# Dependence of the density of Ge3PbSe4 (Pm) on the biaxial strain in the (001) plane

At what biaxial strain in the (001) plane does the density of Ge3PbSe4 (Pm) come to 6.02 g/cm³, within 0.02 g/cm³? To find out, calculations were run with rev-vdW-DF2 in VASP. Calculations are available only at the settings -1.5, 0, +1.5 and +3 %.

A first calculation at +3 % gives a value of 5.90 g/cm³. The value so far is too low. Since stretching a crystal usually lowers its density, the next run used +1.5 %, which gave 6.03 g/cm³.

This is close enough to the target of 6.02 g/cm³, and the search stops. Interpolation between the runs suggests that 6.02 g/cm³ is reached precisely at about +1.62 %.